**Target minimum direct gap among crystals of space group P-4m2**

The search covers 10 crystals of space group P-4m2. Minimum direct gap is calculated successively with WC in GPAW until a value within 0.1 eV of 1.4 eV is found. Table: volume per atom per candidate, from earlier calculations.

```
candidate    volume per atom (Å³)
Al2AsP                      21.67
LiInSe2                     25.74
ScAl2Ga3N6                  11.75
InAlSb2                     31.51
Mg2SeS                      24.29
Cd2TeSe                     30.88
Sc3AgAs2Se2                 27.03
GaAlN2                      11.17
CdPbSe2                     33.12
Al3GaAs2N2                  16.12
```

For crystals of space group P-4m2, earlier results indicate that the minimum direct gap is mostly smaller where the volume per atom is larger. Candidates are selected accordingly.

The search starts with GaAlN2, which gives 2.7 eV. The value is too high. Al2AsP, whose volume per atom is larger at 21.67 Å³, is calculated next and gives 1.3 eV. The crystal sought has been found, after two runs.